**Identification among crystals that contain nitrogen of a crystal with a given band gap**

Which of 8 crystals that contain nitrogen has a band gap of 2.486 eV, to within 0.100 eV? Candidates are calculated one after another with r2SCAN0 in VASP. Relaxation of the crystal structures had been carried out beforehand with PBEsol.

The values of the mean atomic mass, known beforehand for all candidates, are given in the table below.

| candidate | structure | mean atomic mass (u) |
|---|---|---|
| Sc3InN4 | Cmmm | 38.2 |
| Al2InN3 | P-3m1 | 35.1 |
| Sc3GaN4 | Cmmm | 32.6 |
| Sc2InN3 | P-3m1 | 41.1 |
| ScAlB2N4 | Pm | 18.7 |
| Si3Ge3N8 | Pm | 29.6 |
| Ge2SiN4 | Imma | 32.8 |
| Y2ScInN4 | P4mm | 49.2 |

Earlier results for crystals that contain nitrogen show that those with a higher mean atomic mass mostly have a smaller band gap. This trend guides the choice of the next candidate.

The initial calculation, for Sc2InN3, returns 3.175 eV.

That is too high, so the next candidate has a higher mean atomic mass: Y2ScInN4, at 49.2 u. It gives 2.459 eV.

The result is within the tolerance, and the search ends with this crystal.